Runs at different values of the pressure were performed with PET-OMAD-S in UPET 0.3.1 in order to bring the lattice parameter a of Zn3GaInO6 (R3m) to 3.2550 Å, within 0.0040 Å. Runs are possible at 0, 3, 6 and 12 GPa only, and no other settings were considered.

At 0 GPa, a value of 3.2929 Å is obtained. The last value was found to be too high. This points to the side of 6 GPa, because pressure usually shortens the lattice parameters, and a value of 3.2542 Å was obtained with that setting. This is within the tolerance of the target, 3.2550 Å, and the search was ended after two runs.